**Tuning the minimum direct gap of LaTaO4 (Cmc2_1) by biaxial strain in the (001) plane**

At which biaxial strain in the (001) plane does the minimum direct gap of LaTaO4 (Cmc2_1) reach 3.725 eV, within 0.010 eV? Calculations with PBE in Quantum ESPRESSO answer this. The data set covers -1.5, 0, +1.5 and +3 % and no other settings.

We start at 0 %. This gives 3.624 eV. Too low. A single run gives no direction, so we try -1.5 %. The result is 3.722 eV. This is within the tolerance. The search ends here.